In this protocol the pressure is varied until the lattice parameter c of Sr2ZrNbO6 (P4/mmm), calculated with PBEsol in VASP, matches 8.00 Å within 0.01 Å. The setup permits computations at 0, 3, 6 and 12 GPa, and no further settings are included in the series.

At 0 GPa, the starting point of the search, the result is 8.16 Å. As the current result is too high and pressure usually shortens the lattice parameters, the search continues on the side this indicates, with 3 GPa. That run gives 8.12 Å. The linear estimate from the last two runs places the target at roughly 12.0 GPa, so the next run is made at 12 GPa, the nearest setting available. It gives 8.00 Å. That is close enough to the target, so the search stops at this point, having taken three runs.